Choosing among crystals of space group P-4m2 by volume per atom

In this exercise, the volume per atom of 12 crystals of space group P-4m2 is calculated one candidate at a time, using LDA in VASP 6.6.1, until one comes within 0.70 Å³ of 16.09 Å³.

The following table gives the known mean atomic mass for each candidate.

\begin{tabular}{lr}
\hline
candidate & mean atomic mass (u) \\
\hline
CdSiSb2 & 96 \\
CdSiN2 & 42 \\
HgCdSe2 & 118 \\
GaAlAs2 & 62 \\
ZnGeAs2 & 72 \\
GaInAs2 & 84 \\
ZnSn2N2 & 66 \\
CdGeAs2 & 84 \\
GaAlN2 & 31 \\
SiGe3 & 61 \\
TlAgS2 & 94 \\
ZnSnN2 & 53 \\
\hline
\end{tabular}

Earlier results for crystals of space group P-4m2 show that those with a higher mean atomic mass mostly have a larger volume per atom, and we use this to guide the choice. Our first candidate, GaAlAs2, gives 22.30 Å³. Since the value is too high, we try CdSiN2, whose mean atomic mass is lower at 42 u. The result is 11.48 Å³. From a straight line through the two most recent results, we need a mean atomic mass of about 51 u. ZnSnN2, with 53 u, is the closest of the remaining candidates and gives 13.02 Å³. Since the value is too low, we try SiGe3, whose mean atomic mass is higher at 61 u. The result is 21.49 Å³. Over four runs, no crystal matched. Taking the results and the search rule together, the mean atomic mass of the crystal sought ought to lie between 53 u and 61 u. No candidate left untried has a value in that range, so the search ends here. The best result was 13.02 Å³, for ZnSnN2.